**Band gap of W2SeS3 (Cm) as a function of biaxial strain in the (100) plane**

At which biaxial strain in the (100) plane does the band gap of W2SeS3 (Cm) equal 0.906 eV, within 0.006 eV? The question is answered by PBE+D3(BJ) calculations in GPAW 26.7.0. Results may be obtained at -2, -1, 0, +1 and +2 %, but not at intermediate or other settings.

Starting at 0 %, the calculation gives 0.864 eV. With the value too low and the trend unknown, the next run is placed at +2 %, giving 0.750 eV. The straight line through the two most recent points crosses the target at about −0.7 %. A run at −1 %, the nearest available setting, gives 0.889 eV. Since the last step moved toward the target without reaching it, the setting is taken further, to −2 %, giving 0.919 eV. No setting was found. The results for −2 % and −1 % enclose the target of 0.906 eV without either lying within the tolerance. A straight line between them meets the target at about −1.6 %. Of the two, −2 % gives the nearer value, 0.919 eV.